Sought: the biaxial strain in the (0001) plane that brings the mean nearest-neighbour distance of SiGe3 (R3m) to 2.3637 Å, within 0.0020 Å. Each run uses LDA in CP2K 2026.2. Only the settings -2.25, -1.5, -0.75 and 0 % are available for calculation, and no values in between can be run.

At 0 %, the first calculation gives 2.3841 Å. It is known that stretching a crystal usually moves its atoms apart. Because the current value is too high, the next run used -1.5 % and obtained 2.3690 Å. The last two runs, joined by a straight line, point to about -2.03 %. At -2.25 %, the nearest available setting, the result is 2.3596 Å. Between the adjacent settings -2.25 % and -1.5 % the result crosses 2.3637 Å, but neither lands within the tolerance, so no available setting fits. The nearest result is 2.3596 Å, from -2.25 %. A straight line through both results meets the target at roughly -1.92 %.